Runs in VASP 6.6.1 with PBE+D3(BJ) are used to find the biaxial strain in the (001) plane at which the volume per atom of W4Se7S (Pm) comes to 19.729 Å³, to within 0.030 Å³. No setting other than -1, -0.5, 0, +0.5 and +1 % can be run.

First run at 0 %: the result is 19.571 Å³. +0.5 % is tried next because the value so far is too low and stretching a crystal usually gives it more volume. The result is 19.729 Å³. This is close enough, and the search ends.